Finding the biaxial strain in its plane that gives TiSn2S6 (single layer) a chosen ionisation energy

This part searches for a value of the biaxial strain in its plane that brings the ionisation energy of TiSn2S6 (single layer) to 6.600 eV. Results within 0.010 eV count as a match. The method is LDA, and the program is CP2K. The calculations can only be done at -1.5, -0.75, 0, +0.75 and +1.5 %.

A first run is made at 0 %. It gives 6.486 eV.

This value is too low. One run does not show which way to go. So a second run is made at -0.75 %. It gives 6.426 eV.

Following a straight line through the last two points, the target lies near +1.43 %. The next run is therefore at +1.5 %. It gives 6.597 eV.

This result is within the tolerance of the target. The search ends here.